### ZrO2 (P4_2/nmc): which biaxial strain in the (001) plane gave the maximum zone-centre phonon frequency without LO shift we were after

The question was at which biaxial strain in the (001) plane the maximum zone-centre phonon frequency without LO shift of ZrO2 (P4_2/nmc) would reach 606 cm⁻¹, within 3 cm⁻¹, and we answered it with PBE calculations in VASP 6.6.1. Only the settings -1.5, 0, +1.5 and +3 % are admissible for the calculations.

The first run, at 0 %, gave 621 cm⁻¹.
The value was above the target, but a single point did not show the direction, so we tried +3 % next and got 596 cm⁻¹.
From the last two runs, a linear estimate gave about +1.8 %. We could not run exactly there, so we took +1.5 % and got 606 cm⁻¹.
That fell inside the tolerance, and we were done after three runs.